**Searching crystals of two elements for a set volume per atom**

We searched 12 crystals of two elements for a volume per atom of 25.1 Å³ within 0.7 Å³, running PBE in the unnamed plane-wave code on one candidate at a time. The mean atomic mass was already known for each candidate and is listed below.

\begin{tabular}{lrr}
\hline
candidate & structure & mean atomic mass (u) \\
\hline
InAs2 & fluorite & 88 \\
Re3Te & Cu3Au type & 172 \\
BeB & P6/mmm & 10 \\
AgI & zinc blende & 117 \\
SnO & Cmc2\_1 & 67 \\
ScPb2 & P6/mmm & 153 \\
InSe & P6/mmm & 97 \\
Ga3C & Fm-3m & 55 \\
Ga3As & P6/mmm & 71 \\
Si5Te & Cmmm & 45 \\
TeO & zinc blende & 72 \\
Si2C3 & R-3c & 18 \\
\hline
\end{tabular}

Earlier results for crystals of two elements showed that those with a higher mean atomic mass mostly had a larger volume per atom, and this guided the choice. First, AgI was calculated and gave 36.4 Å³. This was too high, so the next candidate had a lower mean atomic mass: Ga3C, at 55 u. It gave 15.6 Å³. The linear estimate pointed to a mean atomic mass of about 83 u. Among the remaining candidates, InAs2 was nearest with 88 u, and it gave 25.0 Å³. That matched the target of 25.1 Å³, so the search stopped after three runs.